The question here is what strain along [001] under uniaxial stress brings the transverse strain of CoNi3B2 (Fmm2) to −0.71 %, within 0.09 %. Runs with PET-OMat-S in UPET 0.3.1 are used to find it. Within this data set, results can only be looked up at -3, -1.5, +1.5 and +3 %.

The search starts at −1.5 %, where the result is 0.48 %. We know that a crystal that is stretched in one direction usually shrinks across it. With the value so far too high, the next run is placed at +1.5 %. It gives −0.44 %.

The last two runs define a straight line that meets the target at about +2.4 %. The nearest setting available is +3 %, where the calculation gives −0.88 %. Between the neighbouring settings +1.5 % and +3 %, the result passes through the target of −0.71 %. Neither of the two results is within the tolerance, however, so no setting is accepted. The closest result comes from +3 % and is −0.88 %. A linear estimate places the target at about +2.4 %.